Which of 12 crystals that contain lead has a minimum direct gap of 0.59 eV, to within 0.08 eV? To answer this, the minimum direct gap is calculated with WC in Quantum ESPRESSO for one candidate at a time. Relaxation of the crystal structures was carried out in advance with PBE.

The mean atomic mass of each candidate, already known, is listed in the following table.

| candidate | mean atomic mass (u) |
|---|---|
| SnPbTeS (Cm) | 121.39 |
| Ba2TiPbO6 (Fm-3m) | 62.57 |
| SrHf2PbO6 (Pmm2) | 74.78 |
| HfTiPb2S6 (Pmm2) | 83.31 |
| Pb3SeS2 (I4/mmm) | 127.45 |
| Cs2GePbI6 (P4/mmm) | 130.71 |
| Ba2TiPbO6 (Amm2) | 62.57 |
| Pb2TeSe (R-3m) | 155.24 |
| Pb5Te4S (R3m) | 157.85 |
| Li8PbO6 (R-3) | 23.91 |
| TiSnPb2O6 (Pmm2) | 67.70 |
| SnPbO3 (cubic perovskite) | 74.78 |

The choice is guided by a trend in earlier results for crystals that contain lead: those with a higher mean atomic mass mostly show a smaller minimum direct gap. The first candidate is Cs2GePbI6, for which the minimum direct gap comes out as 0.80 eV. To lower the result, the search moves to a higher mean atomic mass, selecting Pb2TeSe (155.24 u). The value obtained is 0.55 eV. This identifies the crystal sought, and the search concludes after two runs.